### Finding the strain along [001] under uniaxial stress that sets the mean nearest-neighbour distance of MnIr (P4/mmm)

Here the strain along [001] under uniaxial stress is varied until the mean nearest-neighbour distance of MnIr (P4/mmm) lies within 0.001 Å of 2.655 Å. Every run uses r2SCAN and the unnamed program. The settings at which a run can be made are 0, +0.75, +1.5 and +2.25 %, and none besides.

The opening run is made at +2.25 %, and it returns 2.667 Å.

Our value is too high at this stage. Since stretching a crystal usually moves its atoms apart, the next setting to try is +0.75 %, and it gives 2.655 Å.

The value is now close enough to 2.655 Å, and no further runs are needed.